Searching films that contain magnesium for a target surface energy

Target: a surface energy of 0.75 J/m² ± 0.05 J/m², among 12 films that contain magnesium. Each surface energy is calculated individually with PET-OMat-S in UPET. The mean nearest-neighbour distance of each candidate is known from earlier calculations:

| candidate | crystal structure | film | mean nearest-neighbour distance (Å) |
|---|---|---|---|
| MgZnO2(11-20) | P3m1 | 9.8 Å | 1.951 |
| MgCd3Se2S2(010) | Cm | 6.3 Å | 2.511 |
| Mg3Te2S(11-20) | P-3m1 | 8.0 Å | 2.607 |
| MgAl2(010) | Cmmm | 6.3 Å | 2.859 |
| MgNiBi(110) | half-Heusler | 4.4 Å | 2.527 |
| LaMg2Zn2(100) | I4/mmm | 4.3 Å | 2.748 |
| Li2MgPb(0001) | P6_3/mmc | 17.3 Å | 2.879 |
| MgS(10-10) | P6_3mc | 10.4 Å | 2.385 |
| Mg2MnB6(001) | C2/m | 12.4 Å | 1.917 |
| Li3Mg2(110) | C2/m | 9.1 Å | 2.909 |
| MgCo2(10-10) | P6_3/mmc | 8.2 Å | 2.461 |
| MgAl2Cu(001) | Cmcm | 7.0 Å | 2.538 |

In earlier results for films that contain magnesium, the surface energy is mostly lower where the mean nearest-neighbour distance is larger. The search relies on this within these crystals.

Starting with Li3Mg2(110), we obtain a surface energy of 0.59 J/m². The result is below the target. We move to a smaller mean nearest-neighbour distance and try LaMg2Zn2(100) (2.748 Å), which gives 0.82 J/m². A linear estimate from the last two results points to a mean nearest-neighbour distance near 2.797 Å. The closest remaining candidate is MgAl2(010), at 2.859 Å, with a result of 0.73 J/m². This crystal meets the target of 0.75 J/m² within tolerance, so the search stops.